## Mean nearest-neighbour distance of GdCuSn (P6_3mc) as a function of strain along [1-100] under uniaxial stress

This search determines the strain along [1-100] under uniaxial stress that gives GdCuSn (P6_3mc) a mean nearest-neighbour distance of 2.781 Å within 0.001 Å. Each run is a PBE calculation in VASP 6.6.1. Only the following settings can be computed: -1, 0, +1 and +2 %.

The initial run is at 0 %. It gives 2.801 Å.

So far the result is too high. It is known that stretching a crystal usually moves its atoms apart. This points to -1 % as the next setting, and it gives 2.781 Å.

The value falls inside the tolerance, which ends the search.